Here we search among 11 crystals that contain boron for a crystal with a minimum direct gap of 2.73 eV, give or take 0.10 eV. Each candidate is calculated separately with optB88-vdW in CP2K 2026.2.

The formation energy of each candidate is already known from earlier calculations, and the table below lists it.

| candidate | formation energy (eV/atom) |
|---|---|
| AlB4N5 (R3m) | −1.22 |
| B6Sb (R-3m) | 0.04 |
| B2AsN (Cmm2) | 0.04 |
| AlInB2N4 (P3m1) | −0.56 |
| InB3N4 (Imm2) | −0.19 |
| BN (Fmm2) | −1.44 |
| GaB4N5 (R3m) | −0.94 |
| B2AsN (P-6m2) | 0.61 |
| Sc2GaB3N6 (Cm) | −1.00 |
| AlB3N4 (Imm2) | −1.04 |
| B6As (R-3m) | −0.17 |

For crystals that contain boron, earlier results suggest that a higher formation energy usually goes together with a smaller minimum direct gap. This gives us a useful hint about which candidate to try next.

For AlB4N5, the first candidate, the result is 4.37 eV. To bring the value down toward the target, we pick a crystal with a higher formation energy, namely AlInB2N4 with −0.56 eV/atom. It yields 0.65 eV. A linear estimate from the last two results gives a formation energy of about −0.93 eV/atom. The closest remaining candidate is GaB4N5, at −0.94 eV/atom. The result is 2.71 eV. Since this result falls within the tolerance, we have found the crystal that matches 2.73 eV, after three runs.